Finding the biaxial strain in the (010) plane that gives Si3Ge2SnC2 (Pm) a desired mean nearest-neighbour distance

We next determine the biaxial strain in the (010) plane that gives Si3Ge2SnC2 (Pm) a mean nearest-neighbour distance of 2.0572 Å, within 0.0010 Å, through a series of PBEsol calculations in VASP 6.6.1. Runs are available at -1.6, -0.8, 0, +0.8 and +1.6 % and at no other settings.

A first run at +0.8 % returns 2.0502 Å. The value so far is too low. Since stretching a crystal usually moves its atoms apart, the next run moved to +1.6 %, which gave 2.0579 Å. At +1.6 % we obtain 2.0579 Å, close enough to 2.0572 Å, and the search ends after two runs. By interpolation between the runs, the setting for exactly 2.0572 Å is about +1.527 %.